At which strain along [11-20] under uniaxial stress does the uniaxial stress of Ga4TeSe3 (P3m1) come to −0.88 GPa, within 0.20 GPa? The following runs with PBE+D3(BJ) in GPAW 26.7.0 settle this. Only the settings -2.4, -1.2, +1.2 and +2.4 % can be used for runs.

A first run at +2.4 % yields 1.76 GPa. The next run uses −1.2 %. It was chosen because the value so far is too high and because more stretching needs more tensile stress. The result is −0.99 GPa. This meets the target within the tolerance, and the search is complete after two runs. An interpolation between the runs puts the exact value of −0.88 GPa at about −1.06 %.